Target formation energy: a search across crystals that contain strontium

Among 15 crystals that contain strontium, I searched for one whose formation energy equals -0.879 eV/atom to within 0.100 eV/atom, using PBE calculations in GPAW 26.7.0, one candidate at a time.

Each candidate's mean nearest-neighbour distance was already available from earlier calculations. I list them here.

<table>
<tr><th>candidate</th><th>structure</th><th>mean nearest-neighbour distance (Å)</th></tr>
<tr><td>SrRuN2</td><td>P4/nmm</td><td>2.1000</td></tr>
<tr><td>SrCa2F6</td><td>Immm</td><td>2.4071</td></tr>
<tr><td>Sr2ZrGeS6</td><td>P-3m1</td><td>2.5771</td></tr>
<tr><td>SrMoO4</td><td>I4_1/a</td><td>1.9183</td></tr>
<tr><td>BaSrHf2O6</td><td>Fm-3m</td><td>2.2662</td></tr>
<tr><td>SrZrO3</td><td>Imma</td><td>2.1885</td></tr>
<tr><td>Sr2HfTiO6</td><td>Amm2</td><td>2.0863</td></tr>
<tr><td>SrCaCd2</td><td>Heusler</td><td>3.4304</td></tr>
<tr><td>Ba3Sr3Ge2S2</td><td>P-4m2</td><td>3.0743</td></tr>
<tr><td>SrHfAl2O6</td><td>R32</td><td>1.9774</td></tr>
<tr><td>SrZrTiPbO6</td><td>F-43m</td><td>2.1654</td></tr>
<tr><td>SrMgBr4</td><td>R-3m</td><td>2.8501</td></tr>
<tr><td>Sr2MnFeO6</td><td>Fm-3m</td><td>2.0939</td></tr>
<tr><td>SrAg2</td><td>cubic Laves</td><td>3.1539</td></tr>
<tr><td>Sr3Cd</td><td>Fm-3m</td><td>3.7865</td></tr>
</table>

In earlier results for crystals that contain strontium, the ones whose mean nearest-neighbour distance is larger mostly have a formation energy that is higher. This trend, which I apply only within crystals that contain strontium, guided the choice. The formation energy of Sr3Cd, the first candidate, is -0.021 eV/atom. The value is above the target. Moving to a smaller mean nearest-neighbour distance, I calculated SrCaCd2, whose mean nearest-neighbour distance is 3.4304 Å, and found -0.333 eV/atom. Linearly, the last two results suggest a mean nearest-neighbour distance of roughly 2.8072 Å. The nearest remaining candidate, SrMgBr4 (2.8501 Å), gives -1.727 eV/atom. The last two results, joined by a straight line, point to a mean nearest-neighbour distance of about 3.2031 Å. Among those left, SrAg2 is closest, at 3.1539 Å. It yields -0.224 eV/atom. A straight line through the last two results puts the target at a mean nearest-neighbour distance of about 3.0215 Å. Of the remaining candidates, Ba3Sr3Ge2S2 comes nearest (3.0743 Å), and it gives -0.845 eV/atom. The search therefore ends here, with this crystal as the one sought.